Calculations with PBE in the unnamed code were used to find the biaxial strain in the (100) plane at which La2FeCoSi2 (P-4m2) attains a volume per atom of 20.03 Å³, within 0.02 Å³. Calculations can be performed only at the following settings: -1.5, -1, -0.5 and 0 %.

At -0.5 %, the first calculation yielded 19.89 Å³. The result up to this point was too low. This, together with the fact that stretching a crystal usually gives it more volume, led to 0 % being calculated next, and 20.03 Å³ was obtained. The target of 20.03 Å³ was thus met within the tolerance, and no further runs were made.